The workflow calculates the formation energy of 9 crystals of space group Pmmm, one at a time. It stops when a result lies within 0.100 eV/atom of -2.710 eV/atom. The calculations use PBEsol in VASP 6.6.1. Each candidate has a mean nearest-neighbour distance from earlier calculations. These values are collected in the following table.

<table>
<tr><th>candidate</th><th>mean nearest-neighbour distance (Å)</th></tr>
<tr><td>In3AuP4</td><td>2.7110</td></tr>
<tr><td>Ti4Si3Ge</td><td>2.6015</td></tr>
<tr><td>BaSrTiMnO6</td><td>2.0865</td></tr>
<tr><td>TaNbO4</td><td>2.0101</td></tr>
<tr><td>ZrHfTi2N4</td><td>2.1819</td></tr>
<tr><td>TaRu2W</td><td>2.7195</td></tr>
<tr><td>Hf2TiVSi4</td><td>2.5733</td></tr>
<tr><td>Zn3Pt3Si2</td><td>2.6325</td></tr>
<tr><td>MgZnO2</td><td>2.1072</td></tr>
</table>

Earlier results cover crystals of space group Pmmm. They show that a larger mean nearest-neighbour distance mostly comes with a higher formation energy. The workflow uses this to pick candidates.

1. Ti4Si3Ge is calculated first. It gives -0.591 eV/atom.
2. Since the value is too high, the next crystal needs a smaller mean nearest-neighbour distance. BaSrTiMnO6 has a mean nearest-neighbour distance of 2.0865 Å. Its calculated value is -2.787 eV/atom.

The target of -2.710 eV/atom is met by this crystal. The search stops after two runs.